## Finding the strain along [11-20] under uniaxial stress that gives In4As3P (R3m) a target mean nearest-neighbour distance

The task is to find the strain along [11-20] under uniaxial stress at which In4As3P (R3m) has a mean nearest-neighbour distance of 2.6313 Å, within 0.0006 Å. Calculations with MACE-MPA-0 in MACE provide the answer. You can run the calculation only at -2.4, -1.2, 0, +1.2 and +2.4 %.

The first run, at -1.2 %, gives 2.6361 Å. So far the result is too high. We know that stretching a crystal usually moves its atoms apart. This tells us which side to search, and the next run uses -2.4 %, which gives 2.6311 Å. The value is within the tolerance, and the search ends after two runs.